At what biaxial strain in the (001) plane does the in-plane stress of Si3Ge3N8 (Pm) come to -5.32 GPa, within 0.90 GPa? Calculations with PBE in VASP 6.6.1 provide the answer. Only a fixed set of settings could be run, namely -2.4, -1.2, +1.2 and +2.4 %.

At +1.2 %, the first calculation yielded 4.49 GPa.

It is known that more stretching needs more tensile stress. Because the current value was too high, this pointed to -2.4 % as the next setting, and the run there gave -10.06 GPa.

From a straight line through the previous two runs, I estimated about -1.2 %. The nearest setting available was -1.2 %, where the value came out as -4.88 GPa.

With this value inside the tolerance, I ended the search, having made three runs.